Calculations with PBEsol (Quantum ESPRESSO 7.5) are used to find the biaxial strain in the (0001) plane that brings the mean nearest-neighbour distance of InAlN2 (R-3m) to 2.153 Å, within 0.002 Å. Calculations are available only at the following settings: -1, 0, +1 and +2 %.

An initial run at 0 % gives 2.140 Å.
The current value is too low. Since stretching a crystal usually moves its atoms apart, the next run uses +2 % and gives 2.165 Å.
The linear estimate is +1.0 %. The nearest setting, +1 %, is calculated next and gives 2.152 Å.
This agrees with the target within the tolerance. The search ends after three runs.